### Dependence of the maximum zone-centre phonon frequency without LO shift of Ca2SiO4 (I4/mmm) on biaxial strain in the (110) plane

At which biaxial strain in the (110) plane does the maximum zone-centre phonon frequency without LO shift of Ca2SiO4 (I4/mmm) come to 735.92 cm⁻¹, within 1.00 cm⁻¹? This is determined from PBEsol calculations carried out in Quantum ESPRESSO. Within the present scheme, calculations are possible exclusively at -1, 0, +1 and +2 %.

The initial run is made at 0 % and yields 738.39 cm⁻¹.

The value exceeds the target. Since one run does not indicate the direction of change, a second calculation is made at +2 %. It gives 727.89 cm⁻¹.

The target is enclosed by the runs at 0 % and +2 %. A run at +1 %, which lies between them, gives 733.33 cm⁻¹.

The target, 735.92 cm⁻¹, lies between the results for 0 % and +1 %, which are neighbouring settings, but neither result is within the tolerance. The closest is 0 %, with 738.39 cm⁻¹. A linear interpolation between the two results reaches the target at about +0.5 %.